**Crystals that contain magnesium: screening by mean nearest-neighbour distance**

Calculations with PBEsol in VASP are used to identify, among 13 crystals that contain magnesium, a crystal with a mean nearest-neighbour distance of 1.55 Å, within 0.05 Å. Candidates are taken one at a time. The mean atomic mass of each candidate is already known and is listed below.

\begin{tabular}{lrr}
\hline
candidate & structure & mean atomic mass (u) \\
\hline
MgZn5Se3S3 & P3m1 & 57 \\
Mg3B2O6 & Pnnm & 17 \\
Mg2Zn5CdO8 & Pm & 38 \\
MgAlNO & Pmc2\_1 & 20 \\
MgZnSe2 & P3m1 & 62 \\
MgMnTe2 & P-4m2 & 84 \\
Mg2NF & R3m & 20 \\
Ca3Mg5C16 & Fmmm & 18 \\
Mg2HgAs2 & P3m1 & 80 \\
MgCdTe2 & I-42d & 98 \\
LuMgScGe2 & Cmmm & 78 \\
MgSe & rock salt & 52 \\
MgCdTe2 & P-3m1 & 98 \\
\hline
\end{tabular}

Earlier results for crystals that contain magnesium show that a higher mean atomic mass mostly goes with a larger mean nearest-neighbour distance. This tendency guided the choice of candidates.

The first calculation, for MgCdTe2 (P-3m1), yields a mean nearest-neighbour distance of 2.98 Å.

The value exceeds the target. The next candidate therefore has a lower mean atomic mass: Mg3B2O6, at 17 u, which gives 1.57 Å.

Its value lies within the tolerance, and it is thus the crystal sought.